Which share of Ge replaced by Si gives Cu2Ge (P4/nmm) the lattice parameter a I wanted

To find the share of Ge replaced by Si that brings the lattice parameter a of Cu2Ge (P4/nmm) to 3.6811 Å (within 0.0040 Å), I ran a series of PET-OMAD-S calculations in UPET. The only settings I can do runs at are 0, 25, 50, 75 and 100 %.

At 50 % the first calculation gives 3.6446 Å. The value is below the target, and with a single point I can't tell the direction, so I tried 25 % next, which gives 3.6620 Å. The last step helped but wasn't enough, so I went further to 0 %, which comes out at 3.6790 Å. This is close enough to 3.6811 Å, so no further runs were needed.